# Adjusting the mean nearest-neighbour distance of Y2ZnPt (P4/mmm) by biaxial strain in the (001) plane

This section follows a search for the biaxial strain in the (001) plane at which the mean nearest-neighbour distance of Y2ZnPt (P4/mmm) equals 3.043 Å within 0.001 Å, using r2SCAN in the unnamed code. The calculations can only be run at the following settings: -0.5, 0, +0.5 and +1 %.

At −0.5 %, the starting point, the result is 3.026 Å. As stretching a crystal usually moves its atoms apart, and the present value is too low, the search moves towards 0 %. With this setting we obtain 3.031 Å.

Drawing a straight line through the last two results, we expect the target near +1.20 %. We run the closest available setting, +1 %, and obtain 3.043 Å. This agrees with the target within the tolerance, which concludes the search.